# Which strain along [001] under uniaxial stress gives Na2MgSe2 (Ibam) the uniaxial stress we want?

For Na2MgSe2 (Ibam), the aim is a uniaxial stress of 0.4 GPa, within 0.1 GPa. The question is what strain along [001] under uniaxial stress gets there, and PBEsol calculations in VASP 6.6.1 answer it. Runs are possible at -2.4, -1.2, +1.2 and +2.4 %, and at no other settings.

The search opens at −1.2 %, with a result of −0.4 GPa. It is well established that more stretching needs more tensile stress. Given that the current value is too low, +2.4 % is the natural next choice, and it yields 0.7 GPa. A straight line through the last two runs reaches the target at about +1.4 %. The nearest available setting is +1.2 %, which gives 0.4 GPa. This lands close enough to the target of 0.4 GPa, and the search stops there.